Sought here is the thickness of a film with (11-20) faces that gives MgZnSe2 (P3m1) a minimum direct gap of 2.9 eV within 0.1 eV. The values come from LDA in GPAW. Before the calculations, each structure was relaxed with PBEsol. Sampling is restricted to 4.1, 6.1, 8.2 and 10.2 Å, with nothing in between.

At 10.2 Å, the first run gives 2.2 eV. Starting from an extreme setting gave a value that was too low. That leaves settings on one side only, and 8.2 Å comes next, with a result of 2.3 eV. Moving further in the same direction, a run at 6.1 Å yields 2.4 eV. Still short of the target, so the search continues to 4.1 Å: 3.0 eV. The target of 2.9 eV is met within the tolerance, and the search is complete after four runs.